The search covers 15 crystals of two elements, looking for a maximum atomic spin moment of 1.80 μB within 0.07 μB. I calculated the maximum atomic spin moment for one candidate at a time, with PBEsol+SOC in VASP. The structures were not relaxed with the same method. That step had been done with PBEsol beforehand.

Previous calculations provide the density of states near the Fermi level of all candidates, as follows:

```json
[
  {"candidate": "FePt", "structure": "P4/mmm", "DOS within 0.2 eV of the Fermi level (states/eV per atom)": 0.7},
  {"candidate": "CrRh3", "structure": "Cu3Au type", "DOS within 0.2 eV of the Fermi level (states/eV per atom)": 0.9},
  {"candidate": "GaFe3", "structure": "P6_3/mmc", "DOS within 0.2 eV of the Fermi level (states/eV per atom)": 0.8},
  {"candidate": "CoNi2", "structure": "CdI2 type", "DOS within 0.2 eV of the Fermi level (states/eV per atom)": 1.2},
  {"candidate": "FeMo", "structure": "CsCl type", "DOS within 0.2 eV of the Fermi level (states/eV per atom)": 1.0},
  {"candidate": "Al3Fe5", "structure": "Cmmm", "DOS within 0.2 eV of the Fermi level (states/eV per atom)": 1.0},
  {"candidate": "Fe3As", "structure": "Pm-3n", "DOS within 0.2 eV of the Fermi level (states/eV per atom)": 0.7},
  {"candidate": "InNi3", "structure": "P6_3/mmc", "DOS within 0.2 eV of the Fermi level (states/eV per atom)": 1.1},
  {"candidate": "FeNi", "structure": "P4/mmm", "DOS within 0.2 eV of the Fermi level (states/eV per atom)": 0.6},
  {"candidate": "Fe3Sn", "structure": "P6_3/mmc", "DOS within 0.2 eV of the Fermi level (states/eV per atom)": 0.7},
  {"candidate": "VAu2", "structure": "Immm", "DOS within 0.2 eV of the Fermi level (states/eV per atom)": 1.1},
  {"candidate": "MnFe", "structure": "CsCl type", "DOS within 0.2 eV of the Fermi level (states/eV per atom)": 1.1},
  {"candidate": "InCo2", "structure": "C2/m", "DOS within 0.2 eV of the Fermi level (states/eV per atom)": 1.1},
  {"candidate": "Mn3Ge", "structure": "Pm-3n", "DOS within 0.2 eV of the Fermi level (states/eV per atom)": 1.5},
  {"candidate": "CoNi", "structure": "P4/mmm", "DOS within 0.2 eV of the Fermi level (states/eV per atom)": 1.1}
]
```

Earlier results for crystals of two elements show that those with a higher density of states near the Fermi level mostly have a smaller maximum atomic spin moment. That gives a sensible way to choose which candidate to try.

The search begins with Mn3Ge. Its maximum atomic spin moment is 0.68 μB.

Since the value falls short, the next candidate is InNi3, whose density of states near the Fermi level of 1.1 states/eV per atom is lower. The result is 0.16 μB.

The result for InNi3 moved away from the target, against the rule of thumb, so the density of states near the Fermi level is not all that counts. The search goes on. Since the value falls short, the next candidate is FeNi, whose density of states near the Fermi level of 0.6 states/eV per atom is lower. The result is 2.53 μB.

Drawing a straight line through the last two points, the target should lie near a density of states near the Fermi level of 0.8 states/eV per atom. The closest remaining candidate is GaFe3 at 0.8 states/eV per atom, which gives 2.14 μB.

The value is too high. Going to a higher density of states near the Fermi level leads to FeMo at 1.0 states/eV per atom, which gives 1.77 μB.

This is close enough to the target of 1.80 μB, so the search ends here, after five runs.